At what strain along [010] under uniaxial stress does Si8GeC7 (Pm) reach a volume per atom of 11.488 Å³, to within 0.010 Å³? I run PBEsol calculations in VASP 6.6.1 to answer that. Keep in mind that the setup allows -1.5, -0.75, 0, +0.75 and +1.5 % and nothing else.

I start at -0.75 % and get 11.323 Å³. The value so far is too low. Since stretching a crystal usually gives it more volume, I move to 0 %, which gives 11.380 Å³. Drawing a straight line through the last two results, I expect the target near +1.42 %. I run the nearest available setting, +1.5 %, and get 11.488 Å³. This lies within the tolerance, so I stop the search.